**Which of the crystals that contain aluminium reaches the target minimum direct gap**

The study searches 14 crystals that contain aluminium for one with a minimum direct gap of 5.1 eV, within 0.2 eV. We compute the minimum direct gap for one candidate after another, using HSE06 in VASP 6.6.1. The crystal structures stem from an earlier r2SCAN relaxation. We start from the mean atomic mass, which the table gives for each candidate.

| candidate | structure | mean atomic mass (u) |
|---|---|---|
| TaAlPb2O6 | P4/mmm | 71.8 |
| ScAl2Ga3N6 | P-4m2 | 32.7 |
| AlIn5N6 | R3 | 57.1 |
| Al5SbAs4 | Imm2 | 55.6 |
| NbAlO4 | P2/c | 30.6 |
| Al3In2P5 | R3m | 46.5 |
| Al5GaSb6 | P-4m2 | 77.9 |
| Al5Sb2As3 | Imm2 | 60.3 |
| AlGaIn4N6 | P3m1 | 53.3 |
| ScAl2GaO6 | P-3m1 | 26.5 |
| Al3As2N | I-4m2 | 40.8 |
| YAlN2 | C2/m | 36.0 |
| YSc3Al2O9 | P3m1 | 28.1 |
| AlTlAsP | P3m1 | 84.3 |

Earlier work on crystals that contain aluminium shows the minimum direct gap mostly falling as the mean atomic mass rises, so candidates with a higher mean atomic mass are expected to have a smaller minimum direct gap.

ScAl2Ga3N6 comes first and gives 3.8 eV. The result falls short of the target. We therefore pick ScAl2GaO6, whose mean atomic mass is lower at 26.5 u, and obtain 5.2 eV. This crystal is the one the search looks for, so it ends here.